Finding the biaxial strain in the (001) plane at which NaLiH2 (P4/mmm) reaches a wanted volume per atom

This search targets a volume per atom of 10.91 Å³ (within 0.03 Å³) for NaLiH2 (P4/mmm), varying the biaxial strain in the (001) plane. All runs use PBEsol in VASP 6.6.1. Runs can be performed at -2, -1, 0, +1 and +2 %, but not at any intermediate setting.

Starting at +1 %, we obtain 11.27 Å³.
The value we have is too high, and stretching a crystal usually gives it more volume. This places the next run at -1 %, which returns 10.92 Å³.
This is within the tolerance, so the search ends here after two runs.